### Finding a crystal of the right volume per atom among crystals that contain nickel

The question is which of 13 crystals that contain nickel has a volume per atom of 14.777 Å³ to within 0.200 Å³. The volume per atom is obtained candidate by candidate from PBEsol calculations in VASP.

Each candidate's mean atomic mass is known already. These values are listed below.

```
candidate,structure,mean atomic mass (u)
FeNi7,Fm-3m,58
Fe2Ni2N,P4/mmm,49
Co6NiPt,P-6m2,76
MnNi2Mo,Pmmm,67
Fe7Co5Ni2,P2/m,57
Ni3SeS,P3,57
CeGaNi2P,I4mm,72
CoNi3,I4/mmm,59
Ta3Ni2Si,Fd-3m,115
NiCuSbAs,P3m1,80
NiCuAgSn,Pm,87
CeAl2Ni,Cmcm,63
FeNiO2,P4/mmm,37
```

Among crystals that contain nickel, a higher mean atomic mass has mostly gone together with a larger volume per atom in earlier results. This trend, which we apply only within crystals that contain nickel, guides our choice. We start with FeNi7 and obtain a volume per atom of 10.487 Å³. The result is too low, so we pick NiCuAgSn, which has a higher mean atomic mass of 87 u. Its calculation gives 14.814 Å³. The search is thus finished after two runs, since this crystal is the one we set out to find.